### Tuning the band gap of ZnSe (zinc blende) by biaxial strain in the (001) plane

Question: at which biaxial strain in the (001) plane does the band gap of ZnSe (zinc blende) reach 1.792 eV, within 0.020 eV? Calculations with r2SCAN in GPAW answer it. The calculations can be done at 0, +1.2, +2.4 and +3.6 % and at no other setting.

The first run is at 0 %. It gives 1.911 eV. A value that is too high at an end setting leaves one direction open. The search takes that direction. +1.2 % gives 1.804 eV. This lies within the tolerance. The search ends.